For AlGa6SbAs6 (Cm), the task is to tune the pressure until the band gap is 0.65 eV to within 0.02 eV. The calculations were done with PBEsol in GPAW. We can only run at 0, 1, 2 and 4 GPa, which means the closest match among those is the best we can report.

I started at 0 GPa and got 0.29 eV.
That first value was too low, and because it came from the setting at the edge of the range, there's just one direction left to try. 2 GPa came next and gave 0.47 eV.
From the last two runs, a linear estimate gives about 4.0 GPa. The next run is at 4 GPa, the closest setting available, and it gives 0.64 eV.
That sits within the tolerance of the target, so no further runs are needed. Total: three runs.